Target: a maximum zone-centre phonon frequency without LO shift of 505 cm⁻¹, within 20 cm⁻¹. Candidates: 12 crystals of space group I4mm. Method: MACE-MPA-0 in MACE, one candidate per run. For each candidate, the mean nearest-neighbour distance is known from earlier calculations. The values are as follows.

<table>
<tr><th>candidate</th><th>mean nearest-neighbour distance (Å)</th></tr>
<tr><td>NaLi2CuO2</td><td>1.954</td></tr>
<tr><td>TiTa2SiC2</td><td>2.236</td></tr>
<tr><td>RbLaIrO4</td><td>2.161</td></tr>
<tr><td>Pt4SiGe3</td><td>2.485</td></tr>
<tr><td>NiPt3Si4</td><td>2.399</td></tr>
<tr><td>CoPdRuSi6</td><td>2.373</td></tr>
<tr><td>Zr2Ta3C2N3</td><td>2.210</td></tr>
<tr><td>SrHfCuO4</td><td>2.072</td></tr>
<tr><td>HfTiPb3O7</td><td>2.152</td></tr>
<tr><td>SrGdCuO4</td><td>2.097</td></tr>
<tr><td>KFe2BiAs</td><td>2.624</td></tr>
<tr><td>Ti2Cu3RuW2</td><td>2.598</td></tr>
</table>

For crystals of space group I4mm, mean nearest-neighbour distance and maximum zone-centre phonon frequency without LO shift mostly move in opposite directions in earlier results. A larger mean nearest-neighbour distance therefore suggests a lower maximum zone-centre phonon frequency without LO shift.

The search begins with Pt4SiGe3, which gives 341 cm⁻¹.

Since this is too low, a crystal with a smaller mean nearest-neighbour distance is taken next: TiTa2SiC2, with a mean nearest-neighbour distance of 2.236 Å, which gives 535 cm⁻¹.

Too high, so a crystal with a larger mean nearest-neighbour distance is tried: CoPdRuSi6, at 2.373 Å, which gives 353 cm⁻¹.

The search ended without a match. The results so far and the search rule place the wanted mean nearest-neighbour distance between 2.236 Å and 2.373 Å. No untried candidate falls in that range. The closest result was that of TiTa2SiC2, at 535 cm⁻¹.